## Screening of films with (11-20) faces by surface energy

Which of 12 films with (11-20) faces has a surface energy of 0.550 J/m², within 0.060 J/m²? The surface energy is calculated with PET-MAD-S 1.6+D3(BJ) in UPET 0.3.1 for one candidate at a time. The mean nearest-neighbour distance of the candidates, as obtained in earlier calculations, is summarised in the following table.

| candidate | crystal structure | film | mean nearest-neighbour distance (Å) |
|---|---|---|---|
| Al3GaAsP3(11-20) | R3m | 7.8 Å | 2.339 |
| CdHg4Te5(11-20) | R3m | 6.9 Å | 2.786 |
| AlGa4As5(11-20) | R3m | 4.0 Å | 2.402 |
| AlBN2(11-20) | R3m | 8.5 Å | 1.592 |
| Al2InBP4(11-20) | P3m1 | 5.6 Å | 2.205 |
| ZnSiN2(11-20) | R3m | 4.6 Å | 1.734 |
| ScAl2InN4(11-20) | R-3m | 4.6 Å | 2.028 |
| ZnCd2Te3(11-20) | P3m1 | 4.6 Å | 2.667 |
| Na6BiSb(11-20) | P-6m2 | 5.4 Å | 3.053 |
| GaInSb2(11-20) | P3m1 | 9.1 Å | 2.681 |
| CdHgTeS(11-20) | P3m1 | 6.7 Å | 2.537 |
| AlGa2InSb4(11-20) | P3m1 | 6.6 Å | 2.653 |

Among films with (11-20) faces, a larger mean nearest-neighbour distance mostly goes with a smaller value of surface energy, according to earlier results. The search makes use of this.

1. The search starts with ScAl2InN4(11-20), whose surface energy comes out as 3.080 J/m².
2. The result lies above the target. The search therefore moves to Na6BiSb(11-20), whose mean nearest-neighbour distance is larger at 3.053 Å, and obtains 0.422 J/m².
3. To raise the value, the next candidate is GaInSb2(11-20), with a smaller mean nearest-neighbour distance of 2.681 Å. Its result is 0.541 J/m².

This is the crystal that was looked for, and the search ends.